**Target formation energy across crystals that contain hafnium**

Which of 15 crystals that contain hafnium has a formation energy of -2.04 eV/atom, within 0.10 eV/atom? The formation energy is calculated with PBE in CP2K, one candidate at a time. The mean atomic mass is already known for every candidate:

| candidate | structure | mean atomic mass (u) |
|---|---|---|
| HfSnO4 | P-4m2 | 60.2 |
| HfTa2C3 | P-3m1 | 96.1 |
| KLaHf2O6 | P4/mmm | 63.1 |
| ZrHf2Nb | Pmm2 | 135.3 |
| HfWN2 | P-3m1 | 97.6 |
| Hf5Ti5Nb2 | Pm | 109.8 |
| MgHfOs2C4 | P4mm | 78.9 |
| Hf2TiO6 | P-3m1 | 55.6 |
| ZrHfCN | R3m | 73.9 |
| HfTi2O6 | C2 | 41.1 |
| HfSi2GeO8 | R3m | 36.3 |
| ZrHfTi2O8 | P-4m2 | 41.1 |
| HfTiTaN3 | Imm2 | 74.9 |
| HfCd2O4 | Pbam | 66.8 |
| Hf4AlN3 | P6_3/mmc | 97.9 |

The choice draws on earlier results for crystals that contain hafnium: there, a higher mean atomic mass usually comes with a higher formation energy.

For Hf4AlN3, the first candidate, the formation energy comes out as -1.54 eV/atom.

Since the result lies above the target, MgHfOs2C4 comes next, with a lower mean atomic mass of 78.9 u. Its value is 0.41 eV/atom.

For MgHfOs2C4, the result moved away from the target. The mean atomic mass is only a rough guide, and another candidate comes next. A lower mean atomic mass should lower the result, so HfTi2O6 (41.1 u) follows and gives -3.11 eV/atom.

Drawing a straight line through the two latest points gives a mean atomic mass near 52.6 u, so Hf2TiO6 (55.6 u) is next. It gives -3.27 eV/atom.

The result for Hf2TiO6 moved away from the target, against the rule of thumb, so the mean atomic mass is not all that counts. The search goes on. A higher mean atomic mass should raise the result, so HfTiTaN3 (74.9 u) follows and gives -1.54 eV/atom.

Linear estimate: a mean atomic mass of about 69.3 u. Nearest remaining candidate: HfCd2O4, at 66.8 u, giving -2.10 eV/atom.

The search ends here. This crystal meets the target of -2.04 eV/atom.